Calculations with PBEsol in GPAW 26.7.0 were performed for one candidate at a time, in order to identify among 11 crystals that contain phosphorus one whose band gap is 1.47 eV, within 0.05 eV. The crystal structures had previously been relaxed with r2SCAN.

Known values of mean atomic mass for the candidates are given in the table.

| candidate | structure | mean atomic mass (u) |
|---|---|---|
| B3SbAsP | Imm2 | 43.35 |
| AlP | zinc blende | 28.98 |
| AlGa2InP4 | Amm2 | 50.64 |
| In6Sb2P3N | P3m1 | 86.61 |
| Al4Sb2AsP | Pm | 57.17 |
| TaAsP | C2/m | 95.62 |
| Al3As2P | Cm | 43.63 |
| Ga3As2P | I-4m2 | 65.00 |
| Ga3SbAsP | Imm2 | 72.80 |
| B2AsP | Cm | 31.88 |
| Be3InBi2P | P-6m2 | 84.40 |

The selection was guided by earlier results for crystals that contain phosphorus, in which a higher mean atomic mass is mostly accompanied by a smaller band gap. For Ga3SbAsP, the first candidate, the calculation gave 0.27 eV. This result is too low, so a candidate with a lower mean atomic mass was taken next: B2AsP, with a mean atomic mass of 31.88 u. It gave 1.07 eV. Too low a result led to the choice of a crystal with a lower mean atomic mass, namely AlP (28.98 u), which yielded 1.48 eV. With this, the sought crystal was found after three runs in total.